### SiS2 (P3_221): finding the pressure that gives the wanted band gap

At what pressure does the band gap of SiS2 (P3_221) reach 1.81 eV, within 0.02 eV? We answer this with PBEsol calculations in the unnamed code. The calculations can be done at 0, 1.5, 3 and 4.5 GPa. No other settings are available.

At 0 GPa, the first run gives 2.23 eV. The first run sat at one end of the settings, and the value was too high. There is nowhere to go but the other way. So the next run uses 3 GPa, which gives 1.93 eV. A straight line through the last two points meets the target at roughly 4.2 GPa. So we try 4.5 GPa next. The result is 1.80 eV. That falls within the tolerance. We are done after three runs.

The following table sums up the runs. Rows follow the order in which they were made.

\begin{tabular}{lr}
\hline
pressure (GPa) & band gap (eV) \\
\hline
0 & 2.23 \\
3 & 1.93 \\
4.5 & 1.80 \\
\hline
\end{tabular}